# Identification of a crystal with a specified mean nearest-neighbour distance among crystals of space group P-6m2

The aim is to identify which of 9 crystals of space group P-6m2 has a mean nearest-neighbour distance of 2.662 Å, within 0.030 Å. The mean nearest-neighbour distance is calculated for one candidate at a time with SevenNet-l3i5 in SevenNet 0.13.0.

The candidates and their previously known mean atomic masses are as follows.

| candidate | mean atomic mass (u) |
|---|---|
| Ba2TlPCl2 | 97 |
| Co2Pd | 75 |
| HfCrN2 | 65 |
| Ta2AsP | 117 |
| HfMo2N3 | 69 |
| CsAl2AgO4 | 45 |
| NbMoAs2 | 85 |
| Ga2CdSiO6 | 38 |
| Ti6BiSb | 77 |

In earlier results for crystals of space group P-6m2, the mean atomic mass and the mean nearest-neighbour distance mostly rise together: a higher mean atomic mass goes with a larger mean nearest-neighbour distance. This trend is used in selecting the next candidate.

The search begins with Ga2CdSiO6, giving 1.885 Å. As the last result is too low, NbMoAs2, with a higher mean atomic mass (85 u), was calculated next and gave 2.628 Å. Being below the target, the result points to a higher mean atomic mass. For Ba2TlPCl2 (mean atomic mass 97 u), the calculation gave 3.289 Å. The range from 85 u to 97 u is indicated for the mean atomic mass of the wanted crystal by the results so far and by the rule used to guide the search. No untried candidate is found in that range, so the search is closed without a result. The closest value obtained was that of NbMoAs2, 2.628 Å.